The task is to find which of 9 films with (100) faces has an ionisation energy of 7.16 eV, within 0.10 eV. For this, the ionisation energy of one candidate after another is calculated with r2SCAN, using the unnamed code.

For each candidate, the band gap has been calculated before. The values are as follows.

```
candidate         crystal structure    film  band gap (eV)
CdAg2SiS4(100)                I-42m  13.8 Å            1.1
SnSiO4(100)                 P-42_1m   4.5 Å            3.4
Ba2SnPbO6(100)                 I4/m   5.9 Å            1.5
LaClO(100)                   P4/nmm   4.1 Å            5.2
MgZn2Hg2Te5(100)              I-4m2   8.9 Å            1.3
CO2(100)                   P4_12_12   8.0 Å            5.6
Ga5Sb3As2(100)                 Imm2   4.2 Å            1.4
AlGa2In3P6(100)                  C2   6.0 Å            1.0
SrTiO3(100)                  I4/mcm   5.6 Å            3.5
```

In earlier results for films with (100) faces, crystals with a larger band gap mostly showed a higher ionisation energy. Candidates are therefore picked with this trend in mind.

The calculation is first made for Ba2SnPbO6(100), giving 5.44 eV. This result is too low, so a crystal with a larger band gap is chosen next: SrTiO3(100), whose band gap is 3.5 eV. It gives 5.67 eV. The value is too low. The next candidate is therefore CO2(100), whose band gap of 5.6 eV is larger, and 8.66 eV is found for it. This result is too high, so a crystal with a smaller band gap is chosen next: LaClO(100), whose band gap is 5.2 eV. It gives 7.21 eV. Since the result is close enough to the target, 7.16 eV, this crystal is taken as the answer.